Using UPET 0.3.1 with PET-OMat-S, 13 crystals of space group Pm are screened one at a time for a maximum zone-centre phonon frequency without LO shift of 850.25 cm⁻¹, within 30.00 cm⁻¹. For each candidate, the mean nearest-neighbour distance is already known from earlier calculations:

```
candidate    mean nearest-neighbour distance (Å)
ZrPt4MoSi6                                2.4724
Ag3Au3Sn2                                 2.9224
Al4TeSeS2                                 2.3859
Ti2Ni2Si3Ge                               2.4091
PdPt3Ge4                                  2.5125
Si3Sn3N8                                  1.8270
Pd4SiGe3                                  2.5018
NbCo4Ni3Si4                               2.3403
PdPt3Si4                                  2.4343
NbNi2PtSi4                                2.3527
La2ScAlO6                                 2.0023
ZrSi4GeN8                                 1.7718
Ti2NiWSi4                                 2.4186
```

Guided by earlier results for crystals of space group Pm, where a larger mean nearest-neighbour distance mostly came with a lower maximum zone-centre phonon frequency without LO shift, the search picks candidates accordingly.

A first calculation for Si3Sn3N8 returns 949.65 cm⁻¹.

The value is above target. A larger mean nearest-neighbour distance should help, so NbCo4Ni3Si4 (mean nearest-neighbour distance 2.3403 Å) was run next and gives 446.26 cm⁻¹.

The next choice follows a straight line through the last two results, which reaches the target at a mean nearest-neighbour distance near 1.9284 Å. Nearest remaining is La2ScAlO6 (2.0023 Å), with 699.23 cm⁻¹.

Search status: closed without a match. Based on the results so far and the rule guiding the search, the wanted crystal should have a mean nearest-neighbour distance between 1.8270 Å and 2.0023 Å. None of the untried candidates falls in that range. The closest result was that of Si3Sn3N8, at 949.65 cm⁻¹.